**Picking out one of the crystals that contain selenium by its band gap**

The goal is a band gap of 2.070 eV, with a tolerance of 0.100 eV, among 11 crystals that contain selenium. We work through them one by one with PBEsol calculations in GPAW 26.7.0. Before these calculations, the crystal structures had already been relaxed with r2SCAN. What we already know for every candidate is the mean atomic mass, listed here.

\begin{tabular}{lr}
\hline
candidate & mean atomic mass (u) \\
\hline
Hg7Te5SeS (Cm) & 153.8 \\
KNaH2SeS (Pm) & 29.2 \\
Mg4Se3S (P-6m2) & 45.8 \\
AlGaIn6Se8 (Amm2) & 88.6 \\
Ge6Te3SeS2 (Pmmm) & 80.1 \\
ZnSnTeSe (P4/mmm) & 97.7 \\
Pb3Se2S (C2/m) & 135.3 \\
Ga2Se3 (Cc) & 75.3 \\
Cd2Hg2TeSeS2 (Amm2) & 112.1 \\
Zn4Te2SeS (P3m1) & 78.5 \\
K2Na2H4SeS3 (Cm) & 25.3 \\
\hline
\end{tabular}

We can lean on what is known for crystals that contain selenium. There, those with a higher mean atomic mass have mostly shown a smaller band gap, and this guides the choice. Let's begin with ZnSnTeSe. Its band gap is 0.000 eV. The value is below the target, so we move to K2Na2H4SeS3, with its lower mean atomic mass of 25.3 u. It gives 2.739 eV. If we draw a straight line through the last two points, the target sits at a mean atomic mass near 43.0 u. The closest remaining candidate is Mg4Se3S, at 45.8 u, which gives 2.125 eV. So this crystal is the match, and the search ends after three runs.